Finding the biaxial strain in the (001) plane that gives Ni3RuSi8 (Cmmm) a chosen volume per atom

The aim here is a volume per atom of 13.791 Å³ for Ni3RuSi8 (Cmmm), to within 0.009 Å³, by adjusting the biaxial strain in the (001) plane. Each trial is a calculation with MACE-MPA-0 in MACE 0.3.16. The calculations can only be carried out at a fixed set of settings, namely -1, -0.5, 0, +0.5 and +1 %.

We begin at 0 %, which gives 13.894 Å³. With the current result too high, physics offers a clear hint: stretching a crystal usually gives it more volume. Following that hint, the search moves to −0.5 %, which gives 13.846 Å³. Drawing a straight line through the two most recent results points to about −1.07 %. We take the closest setting, −1 %, and get 13.796 Å³. That result lies within the tolerance, and the search ends here, after three runs.